Calculations with PBE in VASP are used to search 16 crystals that contain molybdenum for one with a transverse speed of sound of 2.963 km/s, within 0.090 km/s. Only one candidate is calculated at a time. For each candidate, the volume per atom has been calculated previously. These values are collected in the table.

```
candidate,structure,volume per atom (Å³)
Ti2MoN3,P-3m1,9.759
CsLiMoO4,F-43m,22.092
TaMo3,Fm-3m,16.314
AlMo,Cmmm,15.322
MoSb,WC type,19.968
Ta2Mo,Fmmm,17.384
NiMo,P4/mmm,13.211
TaMo,CsCl type,16.841
TaMoSi2,R-3m,16.373
TaWMo2P4,Pmm2,14.911
PtIrWMo,Pmm2,15.237
Ta3Mo,Fm-3m,17.544
W3MoO12,R-3,14.049
Co3Mo,Cu3Au type,11.536
TiTaMo2,P4/mmm,16.394
NbMo3,Fm-3m,16.281
```

For crystals that contain molybdenum, earlier results indicate that the transverse speed of sound is mostly lower where the volume per atom is larger. This trend is used in choosing the next candidate.

The search is begun with AlMo, for which 3.428 km/s is obtained. The value lies above the target. A candidate with a larger volume per atom is therefore needed, and TaMo, with 16.841 Å³, is calculated, giving 2.399 km/s. Drawing a straight line through the two most recent results places the target near a volume per atom of 16.008 Å³. The candidate closest to this is NbMo3 (16.281 Å³), which yields 3.283 km/s. As the result is too high, TiTaMo2 is taken next, its volume per atom of 16.394 Å³ being larger. The calculation gives 1.804 km/s. A value below the target calls for a crystal with a smaller volume per atom. The choice falls on TaMo3 (16.314 Å³), which yields 3.000 km/s. The search is concluded here, as this crystal gives the required value.